### A target transverse speed of sound among crystals of space group Immm

Candidates: 10 crystals of space group Immm. Target transverse speed of sound: 3.71 km/s, within 0.07 km/s. Method: MACE-MPA-0 in MACE, one candidate at a time. Each candidate's mean atomic mass is listed below. No calculation is needed for it.

```
candidate   mean atomic mass (u)
Hf2TiNb2N5                  66.1
Co3Ni2Si10                  38.3
PdRh2                      104.1
MnFeNi5Pd                   63.8
In3Au                      135.4
Ca2MgSe3                    56.9
Li9SbAs2                    27.8
VW2Si6                      65.2
ZrTi4N5                     35.3
CoNi5Pt2                    92.8
```

Among crystals of space group Immm, a higher mean atomic mass mostly goes with a lower transverse speed of sound. Earlier results show this. The choice of candidate follows it.

The first candidate is Ca2MgSe3. Its transverse speed of sound comes out at 2.92 km/s.

That is too low. The next candidate has a lower mean atomic mass: ZrTi4N5, at 35.3 u. It gives 4.92 km/s.

Linear estimate for the mean atomic mass: about 48.4 u. Nearest remaining candidate: Co3Ni2Si10, at 38.3 u. Result: 3.69 km/s.

This is the crystal sought. The search ends after three runs.